Searching crystals that contain silver for a wanted maximum zone-centre phonon frequency without LO shift

Here we have 10 crystals that contain silver, and we want the one whose maximum zone-centre phonon frequency without LO shift is 281.27 cm⁻¹, give or take 6.00 cm⁻¹. The maximum zone-centre phonon frequency without LO shift of each candidate gets calculated with PET-MAD-S 1.6 in UPET, one after the other. What we have to start with is the mean atomic mass of each one:

| candidate | mean atomic mass (u) |
|---|---|
| LiAg2Sb (Heusler) | 86.1 |
| In2CuAg5 (Pmm2) | 104.1 |
| LuNb4AgO12 (P-1) | 47.0 |
| AgPtW3Mo3 (Pmmm) | 142.8 |
| Ca2AgPb (Amm2) | 98.8 |
| LiLa2MgAg4 (P4/mmm) | 92.6 |
| Nb3AgPtW3 (Pmmm) | 141.6 |
| VAg3Se4 (I-43m) | 86.3 |
| TiAl2Ag (P4/mmm) | 52.4 |
| LiAg2Ge (Heusler) | 73.8 |

Earlier results for crystals that contain silver show that those with a higher mean atomic mass mostly have a lower maximum zone-centre phonon frequency without LO shift, so we use that to choose. We start with In2CuAg5, whose maximum zone-centre phonon frequency without LO shift comes out as 165.93 cm⁻¹. Below the target. Next is LiAg2Sb, whose mean atomic mass is lower at 86.1 u, giving 214.79 cm⁻¹. A linear estimate from the last two results suggests a mean atomic mass of roughly 61.6 u. The nearest remaining candidate is TiAl2Ag, with 52.4 u, and it gives 280.42 cm⁻¹. That matches 281.27 cm⁻¹, so the search ends here after three runs.